# The pressure required for a chosen lattice parameter c in SiSnPb4 (P3m1)

In this exercise, the pressure is varied until the lattice parameter c of SiSnPb4 (P3m1) equals 23.35 Å within 0.03 Å. The values are calculated with PBE using VASP. Calculations are available only at the following settings: 0, 1.5, 3 and 4.5 GPa.

A first calculation at 0 GPa gives a value of 23.78 Å. Because pressure usually shortens the lattice parameters, a result that is too high tells us on which side of the current setting to look. The next run uses 1.5 GPa and yields 23.53 Å. From a linear estimate based on the last two runs, the target should be reached at about 2.6 GPa. The run at 3 GPa, the nearest possible setting, gives 23.34 Å. This value is close enough to 23.35 Å, and the search is complete after three runs.